### Matching a target formation energy across crystals that contain vanadium

This page follows a search among 15 crystals that contain vanadium for a formation energy of −2.3101 eV/atom, within 0.0900 eV/atom. Each candidate gets its own PBEsol calculation in VASP 6.6.1. Previous calculations supply the mean nearest-neighbour distance for all candidates. We list them here.

```
candidate,structure,mean nearest-neighbour distance (Å)
TaVMo2P4,Pmm2,2.4273
NbV2SnO8,Immm,1.9649
TaVRu2,P4/mmm,2.6000
VPt7Si5Ge3,Pm,2.4457
V4C3N,Pm-3m,2.0538
HfTiVN3,P-3m1,2.1174
NbVMo2,P2/m,2.6693
NbVN2,P321,1.9957
V3MoO8,Immm,1.9214
TaVSi2,R-3m,2.4532
Ta3VS10,Cm,2.2637
Na2VOsO6,R-3,1.9934
TiVGe,P4/nmm,2.5546
ErYV2O8,I-4,1.8284
V2SnPbO6,Fm-3m,2.0772
```

Earlier results for crystals that contain vanadium suggest a rule of thumb. If the mean nearest-neighbour distance is larger, the formation energy is mostly higher as well, and this steers the search. The first candidate is Ta3VS10, and its formation energy comes out as −0.5249 eV/atom. Too high, so we pick ErYV2O8, with a smaller mean nearest-neighbour distance of 1.8284 Å, and get −3.0382 eV/atom. Fitting a straight line to the last two results gives about 1.9545 Å for the mean nearest-neighbour distance. The closest candidate left is NbV2SnO8 (1.9649 Å), which yields −2.3042 eV/atom. This crystal matches the target of −2.3101 eV/atom, and the search ends.